## Screening of films that contain tungsten for a target surface energy

The search concerns which of 13 films that contain tungsten has a surface energy of 0.79 J/m² to within 0.10 J/m². Candidates are evaluated one by one using r2SCAN in the unnamed plane-wave code. Values of the mean nearest-neighbour distance from earlier calculations are given below for all candidates.

| candidate | crystal structure | film | mean nearest-neighbour distance (Å) |
|---|---|---|---|
| W2C(010) | Pbcn | 6.0 Å | 2.0767 |
| NbWCN(11-20) | P3m1 | 8.7 Å | 2.1202 |
| TiW2(010) | Cmmm | 20.2 Å | 2.6824 |
| ZrWC2(11-20) | P-6m2 | 6.2 Å | 2.0887 |
| WMoSi4(100) | Cmmm | 11.2 Å | 2.5377 |
| WPbO4(001) | I4_1/a | 6.0 Å | 1.9033 |
| In2WO6(001) | P4_2/mnm | 14.5 Å | 1.9635 |
| TaW(010) | Cmmm | 9.3 Å | 2.7336 |
| WMoN2(11-20) | P3m1 | 4.4 Å | 1.9633 |
| W4Mo3(110) | I4/mmm | 6.7 Å | 2.6708 |
| TaW2Si6(100) | C2/m | 15.8 Å | 2.5753 |
| TiWO5(100) | Pmn2_1 | 9.5 Å | 1.7772 |
| NbW2CN2(100) | C2 | 9.1 Å | 2.1098 |

The choice of candidates is guided by earlier results for films that contain tungsten, in which those with a larger mean nearest-neighbour distance mostly show a higher surface energy. The first candidate, TiW2(010), yields a surface energy of 2.86 J/m². The result lies above the target, and the next candidate is therefore W2C(010), whose mean nearest-neighbour distance is smaller at 2.0767 Å. A value of 3.29 J/m² is obtained. Contrary to expectation, the result for W2C(010) departs further from the target. The mean nearest-neighbour distance thus provides only a partial guide, and the search goes on. A smaller mean nearest-neighbour distance is sought next because the value is too high, and TiWO5(100), with a mean nearest-neighbour distance of 1.7772 Å, gives 0.85 J/m². With this value, the target of 0.79 J/m² is reached, and this crystal was taken as the answer after three runs.